This report tracks a search: we vary the share of Ti replaced by Sc for TiSi (Pnma) until its lattice parameter a reaches 6.5342 Å within 0.0100 Å, calculating with MACE-MPA-0 in MACE. We restrict the search to 0, 6.25, 12.5 and 25 %, since the setup allows runs at these settings only.

Our first run uses 25 % and returns 6.7918 Å. At the outermost setting the first run gives a value that is too high. The remaining candidates all lie on one side, and the next run, with 6.25 %, gives 6.5910 Å. A linear estimate from the last two runs puts the target near 0.9 %. We run the nearest available setting, 0 %, and get 6.5313 Å. The value is close enough to 6.5342 Å, so no further runs follow.